We sought the biaxial strain in the (111) plane at which Sc3InN4 (P-43m) had an in-plane stress of -1.69 GPa, within 0.30 GPa, and answered the question with PBE in VASP. Calculations could be performed at -1, -0.5, +0.5 and +1 %, and at these settings alone.

The value obtained in the first run, at -1 %, was -2.47 GPa. The value obtained so far was too low. Since more stretching needs more tensile stress, the next run used +0.5 %, which gave 1.19 GPa.

A linear estimate from the last two runs placed the target near -0.68 %. The run was made at the nearest available setting, -0.5 %, and gave -1.22 GPa. No setting met the tolerance. The target of -1.69 GPa fell between the results for the adjacent settings -1 % and -0.5 %, of which -0.5 % came closer with -1.22 GPa. Linear interpolation placed the target at about -0.69 %.

The complete record of runs, in the order in which they were made, is given in the following table.

| strain (%) | in-plane stress (GPa) |
|---|---|
| -1 | -2.47 |
| 0.5 | 1.19 |
| -0.5 | -1.22 |